The aim is to find, among 8 crystals that contain ruthenium, a crystal whose volume per atom is 13.6 Å³ to within 0.1 Å³. Each candidate is calculated in turn with PBEsol using ABINIT 10.8.3. For all candidates the mean atomic mass is known in advance, as shown in the following table.

```json
[
  {"candidate": "ZrRu (CsCl type)", "mean atomic mass (u)": 96.15},
  {"candidate": "Ta3NbRu4Sb4 (P-43m)", "mean atomic mass (u)": 127.26},
  {"candidate": "AlRu2Si (P4/mmm)", "mean atomic mass (u)": 64.30},
  {"candidate": "AlRu2Mo (Heusler)", "mean atomic mass (u)": 81.27},
  {"candidate": "RuGe (CsCl type)", "mean atomic mass (u)": 86.85},
  {"candidate": "HfRu (CsCl type)", "mean atomic mass (u)": 139.78},
  {"candidate": "TiRu (CsCl type)", "mean atomic mass (u)": 74.47},
  {"candidate": "Al3PtRhRu (P4mm)", "mean atomic mass (u)": 80.00}
]
```

Among crystals that contain ruthenium, earlier results indicate that a higher mean atomic mass usually goes with a larger volume per atom. That trend is used to guide the search. HfRu was calculated first and gives a volume per atom of 16.5 Å³. That is too high, so the next candidate should have a mean atomic mass that is lower: RuGe, with 86.85 u. It gives 13.6 Å³. This is the crystal we were looking for, so the search stops here.